# Finding a match for a given volume per atom in crystals of three elements

There are 10 crystals of three elements. We need one with a volume per atom of 14.6 Å³ within 0.5 Å³. Each candidate is run separately with r2SCAN in the unnamed code.

For every candidate, the mean atomic mass is known in advance. It is given below.

```
candidate                   mean atomic mass (u)
Al2RhIr (P4/mmm)                           87.27
AgAuSn (I4/mmm)                           141.18
TaVSi (P4/nmm)                             86.66
YInO3 (R3c)                                50.34
CoAgSi2 (Pmn2_1)                           55.74
MgBeC4 (Cmmm)                              13.56
MgZnSe2 (P3m1)                             61.91
In2Ag9Sn (P2/m)                           109.93
ZrTiO4 (I4_1md)                            33.85
BaZrSe3 (cubic perovskite)                 93.09
```

Earlier results on crystals of three elements are used here. In that group, the volume per atom is mostly larger where the mean atomic mass is higher.

MgBeC4 is calculated first and gives 11.3 Å³.

Below target. Next candidate: ZrTiO4, whose mean atomic mass is higher at 33.85 u. Result: 11.6 Å³.

Too low. We choose CoAgSi2, with a higher mean atomic mass of 55.74 u. It gives 14.9 Å³.

This is the crystal that was looked for. The search ends after three runs.